This search seeks the biaxial strain in the (001) plane for which Ba2NbInO6 (P4/mmm) has a volume per atom of 14.889 Å³, with a tolerance of 0.020 Å³. Each run is a SevenNet-l3i5 calculation performed in SevenNet. Calculations are available only at the following settings: -1, -0.5, 0, +0.5 and +1 %.

A first calculation is made at +1 % and returns 15.225 Å³. The result up to this point is too high. Given that stretching a crystal usually gives it more volume, the setting 0 % is examined next. It gives 15.036 Å³.

Drawing a straight line through the two most recent points, one expects the target at roughly −0.78 %. The run at −1 %, the nearest available setting, gives 14.852 Å³. Between −1 % and 0 % the target must be crossed. The next calculation is accordingly placed at −0.5 % and gives 14.943 Å³. The adjacent settings −1 % and −0.5 % enclose the target of 14.889 Å³ between their results, and no further setting lies between them. Neither result is within the tolerance. The closest result is that of −1 %, 14.852 Å³, and a straight line between the two reaches the target near −0.80 %.

The complete set of runs, arranged in the order in which they were made, is given in the table below.

| strain (%) | volume per atom (Å³) |
|---|---|
| 1 | 15.225 |
| 0 | 15.036 |
| −1 | 14.852 |
| −0.5 | 14.943 |